**SbSBr (Pnma): density as controlled by share of Sb replaced by Bi**

Using PET-OMat-S+D3(BJ) in UPET, the share of Sb replaced by Bi was adjusted from run to run to bring the density of SbSBr (Pnma) to 5.40 g/cm³, within 0.08 g/cm³. The available settings are limited to 0, 25, 50, 75 and 100 %.

The first run, at 100 %, gives 6.62 g/cm³. The first run used a setting at one end of the available range, and its value was too high. Only settings on one side therefore remain, and the next is 75 %, which gives 6.20 g/cm³. A straight line through the last two runs reaches the target at about 27 %. The nearest available setting is 25 %, which gives 5.37 g/cm³. As this is close enough to the target of 5.40 g/cm³, no further runs were needed.